# Search among crystals of space group Cm for a given band gap

The aim is to find which of 11 crystals of space group Cm has a band gap of 2.50 eV, within 0.09 eV. The band gap is calculated with LDA in GPAW 26.7.0, one candidate at a time. All structures had been relaxed with r2SCAN before these calculations. Each candidate's mean atomic mass is already available, as listed below.

| candidate | mean atomic mass (u) |
|---|---|
| ScAl2InSe6 | 68.8 |
| Cu2HgSiTeSeS2 | 78.3 |
| GaAlP2 | 39.7 |
| ZrTi2GeO8 | 32.3 |
| AlGa4As5 | 68.0 |
| ScAl2InO6 | 31.0 |
| ScAl2InS6 | 40.6 |
| AlGa3In2P6 | 54.3 |
| Zn2BeHg3S6 | 77.8 |
| Al6SbAs3P2 | 47.5 |
| Al3GaIn2Sb2As4 | 77.0 |

In crystals of space group Cm, earlier results link a higher mean atomic mass mostly to a smaller band gap. This trend guides which candidate comes next. The first candidate is ScAl2InO6, with a band gap of 2.64 eV. The result is too high. Next is ZrTi2GeO8, whose mean atomic mass is higher (32.3 u), giving 2.52 eV. The result is within tolerance, and the search ends with this crystal after two runs.